### Screening crystals that contain titanium for a particular density of states near the Fermi level

Here, 10 crystals that contain titanium are candidates for a density of states near the Fermi level of 0.181 states/eV per atom, with a tolerance of 0.030 states/eV per atom. Their densities of states near the Fermi level are calculated singly with LDA, run in GPAW, until one fits. The candidates are listed below together with their mean atomic mass, which is known beforehand.

```
candidate  structure  mean atomic mass (u)
TiCo4Mo        F-43m                  63.3
TiVWC         P6_3mc                  73.7
ZrTiGe2         Amm2                  71.1
TiNbPb2O6     P4/mmm                  65.1
TiVPb2O6      P4/mmm                  60.9
TiMn2AuO4       Pmmm                  52.3
TiAlRuW        F-43m                  89.9
TiTaPb2O6     P4/mmm                  73.9
HfTiW2Si4       Pmm2                  88.3
Ba2TiNbO6     P4/mmm                  51.1
```

In crystals that contain titanium, as earlier calculations show, a higher mean atomic mass mostly coincides with a higher density of states near the Fermi level. The search takes this tendency as its guide.

Calculated first, TiMn2AuO4 has a density of states near the Fermi level of 0.225 states/eV per atom. The last result lies above the target, which points to a crystal with a lower mean atomic mass. Ba2TiNbO6, at 51.1 u, produces 0.193 states/eV per atom. This is the crystal the search was meant to find, and it took two runs to reach it.